At what strain along [010] under uniaxial stress does the transverse strain of HfO2 (P2_1/c) come to 0.362 %, within 0.080 %? This is settled by calculations with VASP using PBE. Calculations are available only at -2, -1, +1 and +2 %, so the answer has to be drawn from these settings.

At +2 %, the initial calculation yields −0.777 %. The result so far was too low, and since a crystal that is stretched in one direction usually shrinks across it, the next run used +1 %, which gave −0.393 %. A linear estimate based on the two latest runs gives roughly −1.0 %, and the calculation at the closest available setting, −1 %, returns 0.393 %. This value is within the tolerance of the target, so no further runs were needed, and the search was complete after three runs.